13 crystals of space group Imm2 are candidates. Target band gap: 0.39 eV, within 0.09 eV. Each is calculated in turn with PBEsol in Quantum ESPRESSO 7.5. All structures had been relaxed with PBE before these calculations.

The candidates, with mean atomic mass as already known:

| candidate | mean atomic mass (u) |
|---|---|
| Ta2AsP | 117 |
| Cd3Te2Se | 112 |
| Na2LiN3O6 | 16 |
| NaLaZr2O6 | 44 |
| CoPtRuSi6 | 58 |
| AlGaInP3 | 51 |
| HfWN2 | 98 |
| SrZrSi2Ge2 | 63 |
| Al3PN2 | 23 |
| Zn2BeTeS2 | 55 |
| Al6GaAs6P | 51 |
| TaWMo2Si4Ge4 | 80 |
| Ga3SbP2 | 65 |

Among crystals of space group Imm2, a higher mean atomic mass has mostly gone with a smaller band gap in earlier results. The choice follows this.

Beginning with Na2LiN3O6, the result is 2.20 eV.

The result is too high, so Ga3SbP2 follows, its mean atomic mass higher at 65 u. Result 0.36 eV.

That meets the target. The search ends with this crystal after two runs.